Using VASP 6.6.1 with r2SCAN, we search for the biaxial strain in the (001) plane at which the effective hole mass of TiO2 (P4_2/mnm) comes to 1.75 mₑ within 0.04 mₑ. The calculations are limited to a fixed set of settings, namely -3, -2, -1 and 0 %.

The search begins at -1 %, with a result of 2.07 mₑ. This is too high, and a single run does not show which way to go, so a second run follows at -2 %. It gives 1.85 mₑ.

The last step went the right way but not far enough, so we continue to -3 %. It gives 1.73 mₑ. This run meets the target. At -3 % we obtain 1.73 mₑ, and the search ends after three runs. By interpolation between the runs, 1.75 mₑ itself corresponds to about -2.83 %.